Control of effective electron mass in Y3CF5 (P-62m) by pressure

For Y3CF5 (P-62m), we seek the pressure that yields an effective electron mass of 0.521 mₑ to within 0.006 mₑ, by means of GLLB-SC calculations in GPAW. All structures had been optimised with r2SCAN before the present calculations. Runs are available exclusively at 0, 2, 4 and 6 GPa, and no intermediate settings were examined.

The search begins at 0 GPa, where the value is 0.630 mₑ. The starting setting lay at the end of the available range and produced a value that was too high. Only settings on one side are thus admissible, and 4 GPa, tested next, gives 0.550 mₑ. A linear estimate based on the last two runs places the target near 5.5 GPa. The closest setting available is 6 GPa, which yields 0.519 mₑ. The result agrees with 0.521 mₑ to within the tolerance, so the search ends here, after three runs in total.